**Tuning the bulk modulus of SrO (rock salt): a search over share of Sr replaced by Ba**

Runs with PBEsol in VASP are used to determine the share of Sr replaced by Ba at which SrO (rock salt) has a bulk modulus of 94 GPa, within 1 GPa. Runs can be carried out at 0, 25, 50, 75 and 100 %, and nowhere in between.

A first run at 100 % yields 78 GPa. A value below the target from the first run, taken at an end of the range, leaves only one direction open. Next in that direction is 75 %, with a result of 81 GPa. Still short of the target, though in the right direction. Going further, to 50 %, gives 84 GPa. The change was in the right direction but insufficient. At 25 %, further along, the result is 88 GPa. The last step went the right way but not far enough, so the next run is at 0 %. It gives 94 GPa. That is close enough to the target of 94 GPa, and the search stops after five runs.